**Finding the strain along [001] under uniaxial stress that gives BN (Fmm2) a target mean nearest-neighbour distance**

We want the mean nearest-neighbour distance of BN (Fmm2) to come to 1.436 Å, give or take 0.001 Å, and we look for the strain along [001] under uniaxial stress that does this. Each run is a GFN1-xTB calculation in tblite. Keep in mind that runs are possible only at -3, -2, -1 and 0 %.

We start at 0 % and obtain 1.446 Å. The value so far is too high. Since stretching a crystal usually moves its atoms apart, the next run uses -1 %, which gives 1.436 Å. Since this lies within the tolerance, we stop here.